This search runs through 13 crystals of space group C2, one MACE-MPA-0 calculation in MACE 0.3.16 at a time, until a formation energy of -2.21 eV/atom, within 0.10 eV/atom, turns up.

Earlier work has calculated the volume per atom for all candidates. The table lists them.

| candidate | volume per atom (Å³) |
|---|---|
| Zr2Hf3SnO2 | 17.855 |
| In5Sn | 27.431 |
| Mg2SiSnP4 | 23.108 |
| Co3W2Mo3 | 13.826 |
| Ba3CaPd2O6 | 17.094 |
| CsRbTl2Bi4O8 | 25.947 |
| LaLuTa2O8 | 12.994 |
| Si3C2O10 | 15.642 |
| Mg2SiSnN4 | 12.571 |
| LaYTa2O8 | 13.347 |
| Si2CO6 | 10.722 |
| Na2BiSbO4 | 16.099 |
| Mg2SiSnAs4 | 26.114 |

Among crystals of space group C2, a larger volume per atom mostly goes with a higher formation energy, according to earlier results. The search uses this to pick its next candidate.

The search starts with In5Sn. Its formation energy is 0.01 eV/atom. That is too high, so we pick a crystal with a smaller volume per atom: Na2BiSbO4, with 16.099 Å³. It gives -1.59 eV/atom. The last two results, joined by a straight line, suggest a volume per atom of about 11.708 Å³. Among those left, Mg2SiSnN4 (12.571 Å³) fits best. Its result is -0.77 eV/atom. The value for Mg2SiSnN4 moves the wrong way. Other factors besides the volume per atom are at work, so we keep searching. Since the value lies above the target, we choose Si2CO6 for its smaller volume per atom, 10.722 Å³. Its result is -2.27 eV/atom. That matches the target of -2.21 eV/atom, and the search ends after four runs.